Calculations with PBEsol in Quantum ESPRESSO are used to find the strain along [111] under uniaxial stress at which the transverse strain of NaCl (rock salt) is -0.407 %, within 0.090 %. Runs can be performed at -3, -1.5, +1.5 and +3 % and at no other settings.

The first run, at -3 %, gives 0.950 %. The current value is too high. It is known that a crystal that is stretched in one direction usually shrinks across it. The search therefore moves to +1.5 %, which yields -0.438 %. With this result inside the tolerance, the search ends. From interpolation between the calculated points, a value of exactly -0.407 % corresponds to about +1.40 %.